## Which of the crystals of space group I-4m2 reaches the wanted Young's modulus

Which of 12 crystals of space group I-4m2 has a Young's modulus of 53.4 GPa, within 7.0 GPa? The candidates were calculated one at a time with MACE-MPA-0 in MACE 0.3.16 to answer this.

The table below lists the volume per atom of each candidate, as known from earlier calculations.

```
candidate,volume per atom (Å³)
HfGe2SnO8,11.87
Si2Ge3Sn,23.87
AlGa2AsP2,21.71
Mg6ZnS7,22.77
ZrNiRuSi2,14.73
Si3GeC2,13.31
YScIn2N4,13.11
Fe2CoNi,11.48
TaAl2Co,14.54
CaCoNiAs2,16.59
B8Sb4As3P,15.75
GaIn4Sb5,34.78
```

Among crystals of space group I-4m2, a larger volume per atom has mostly gone along with a lower Young's modulus in earlier results, which served as a guide in this search. The first calculation, for YScIn2N4, gives a Young's modulus of 234.7 GPa. Since the result lies above the target, the next candidate has a larger volume per atom. It is GaIn4Sb5, at 34.78 Å³, and it gives 48.6 GPa. This crystal meets the target within the tolerance and ends the search.